Question: which of the 13 crystals that contain tin has a band gap of 0.65 eV, within 0.08 eV? The band gap is calculated with PBE in VASP, one candidate at a time.

Known in advance, the mean atomic mass of every candidate:

```
candidate,mean atomic mass (u)
Si10Ge5Sn (P1),48
CdSiGeSnO7 (P1),40
GeSnO4 (P-4m2),43
MgCdSn2O4 (Pm),55
HfSiSn2O8 (Immm),48
HgSn3S4 (R-3m),86
HfGe2SnO8 (P-4m2),48
CsRbSn2Cl6 (P4/mmm),67
HgSnTeS (R3m),120
Hg4SnTeSe4 (R3m),136
Zr2TiSnTe8 (P2/m),114
Sn3Sb4 (P6_3/m),120
GeSnSe4 (Imma),85
```

In earlier results for crystals that contain tin, the band gap is mostly smaller where the mean atomic mass is higher. This is used to select among the candidates.

First candidate: Zr2TiSnTe8, with a band gap of 0.00 eV. The result falls short of the target. Next: GeSnSe4, whose mean atomic mass is lower (85 u). Result: 0.00 eV. Too low, so a crystal with a lower mean atomic mass is next: Si10Ge5Sn, with mean atomic mass 48 u. It gives 0.45 eV. Since the last result is too low, the next candidate has a lower mean atomic mass: CdSiGeSnO7, at 40 u, giving 2.10 eV. Too high, so a crystal with a higher mean atomic mass is next: GeSnO4, with mean atomic mass 43 u. It gives 0.60 eV. This meets the target of 0.65 eV, so the search ends with this crystal.